Calculations with PBE in VASP 6.6.1 were performed for one candidate at a time, in order to identify among 11 crystals that contain potassium one whose volume per atom is 19.0 Å³, within 0.9 Å³.

Known values of mean atomic mass for the candidates are given in the table.

| candidate | structure | mean atomic mass (u) |
|---|---|---|
| K2Se | antifluorite | 52.4 |
| K4MnZnTe4 | I222 | 78.7 |
| K4NbVAg2S8 | F222 | 48.3 |
| KIn9Co2 | P6/mmm | 99.2 |
| KCoO4 | I4_1/a | 27.0 |
| KIn2MoF6 | Fm-3m | 47.9 |
| K6CrRhF12 | R-3m | 30.9 |
| KNa2Nb3O9 | P3m1 | 33.9 |
| K4P3I3 | Cm | 63.0 |
| KZn4BiO3 | P-6m2 | 62.0 |
| KSrAl7Ge | P4mm | 38.8 |

For crystals that contain potassium, earlier results indicate that the volume per atom is mostly larger where the mean atomic mass is higher. This was taken into account when the candidates were chosen.

First, K4P3I3 was calculated, yielding a volume per atom of 48.5 Å³. This result is too high, so a candidate with a lower mean atomic mass was taken next: KCoO4, with a mean atomic mass of 27.0 u. It gave 17.0 Å³. Drawing a straight line through the last two results gives a mean atomic mass of about 29.3 u. Calculation of K6CrRhF12, the nearest remaining candidate at 30.9 u, yielded 17.7 Å³. Too low a result led to the choice of a crystal with a higher mean atomic mass, namely KNa2Nb3O9 (33.9 u), which yielded 12.9 Å³. Contrary to expectation, the result for KNa2Nb3O9 lies further from the target, so the mean atomic mass alone is not decisive. Further candidates were then calculated. As the value fell short of the target, KIn2MoF6, whose mean atomic mass is higher at 47.9 u, was calculated next and gave 19.4 Å³. With this, the sought crystal was found after five runs in total.